Here we search for the strain along [100] under uniaxial stress that gives Ti3TaSi4 (Pmmm) a uniaxial stress of 3.7 GPa, to within 0.4 GPa. The calculations are done with PET-OMat-S, using UPET. It helps to know from the start that runs are possible only at -3, -1.5, +1.5 and +3 % and at no setting in between.

As a starting point we choose -1.5 %, and the calculation gives -2.2 GPa. Let us use what we know from physics. The current value is too low, and more stretching needs more tensile stress. That points us toward +1.5 %, and the calculation gives 2.1 GPa. A straight line through the last two runs reaches the target at about +2.6 %. The nearest setting available is +3 %, and it gives 3.8 GPa. This is close enough to the target of 3.7 GPa, so the search ends after three runs.